# Tuning the density of SrCaRu2O6 (I-42m) by biaxial strain in the (001) plane

We determine the biaxial strain in the (001) plane at which the density of SrCaRu2O6 (I-42m) reaches 5.891 g/cm³, within 0.005 g/cm³, using PBE calculations in VASP. Calculations are available only at -0.5, 0, +0.5 and +1 %.

A first run at 0 % returns 5.854 g/cm³.

The value so far is too low. Since stretching a crystal usually lowers its density, the next run used -0.5 %, which gave 5.890 g/cm³.

This result lies within the tolerance, which ends the search after two runs.